**Finding the right band gap among crystals with the zinc-blende structure**

To find which of 12 crystals with the zinc-blende structure has a band gap of 3.62 eV within 0.10 eV, we run MS-PBEl calculations in VASP, one candidate at a time. We already know the mean atomic mass of each candidate, collected in the table below.

| candidate | mean atomic mass (u) |
|---|---|
| BeS | 21 |
| GaSb | 96 |
| MnTe | 91 |
| InN | 64 |
| ZnS | 49 |
| HgTe | 164 |
| HgSe | 140 |
| GaP | 50 |
| BAs | 43 |
| CdTe | 120 |
| HgS | 116 |
| BeO | 13 |

Earlier results for crystals with the zinc-blende structure show that those with a higher mean atomic mass mostly have a smaller band gap, which helps guide the choice here.

First up is CdTe, which gives 0.87 eV. Too low, so a lower mean atomic mass is called for. The next choice is InN, at 64 u, and it yields 0.00 eV. This moves away from the target despite the rule of thumb, a reminder that the mean atomic mass is only a rough guide. We continue with InN set aside. With the result below the target, we try BeO, whose mean atomic mass of 13 u is lower. Its result is 7.45 eV. A linear estimate from the last two results points to a mean atomic mass near 39 u. The nearest remaining candidate is BAs, at 43 u, which yields 1.48 eV. The last two results, joined by a straight line, suggest a mean atomic mass of about 32 u. The closest remaining match is BeS, with 21 u, giving 3.68 eV. That settles it: this is the crystal the search set out to find.